Looking for the biaxial strain in the (001) plane that gives Al2GaAs3 (I-4m2) the wanted minimum direct gap

Task: tune the biaxial strain in the (001) plane until Al2GaAs3 (I-4m2) has a minimum direct gap of 1.21 eV, within 0.02 eV. All runs are PBE in VASP 6.6.1. The available settings are limited to -2, -1, 0, +1 and +2 %, and the answer must be sought among these.

Starting point 0 %, result 1.10 eV. Too low so far. To see which direction helps, a second run at -1 %: 1.15 eV. Going by a linear estimate, about -2.2 %. The nearest setting is -2 %, giving 1.20 eV. Close enough to 1.21 eV, so we're done.